Searching over the pressure for a wanted change in volume per atom of CoRuSi2 (P4/mmm)

The task is to find the pressure at which CoRuSi2 (P4/mmm) has a change in volume per atom of -1.17 %. A deviation of 0.20 % is allowed. Each run uses PW91 in SIESTA. Settings in between cannot be run. The allowed settings are 3, 6, 9 and 12 GPa.

We start at 9 GPa. The result is -3.63 %. The result is below the target. We do not yet know the direction. A second run at 12 GPa gives -4.68 %. Draw a straight line through the last two results. It meets the target near 2.0 GPa. The closest setting we can use is 3 GPa, which gives -1.28 %. The value lies within the tolerance. We stop after three runs.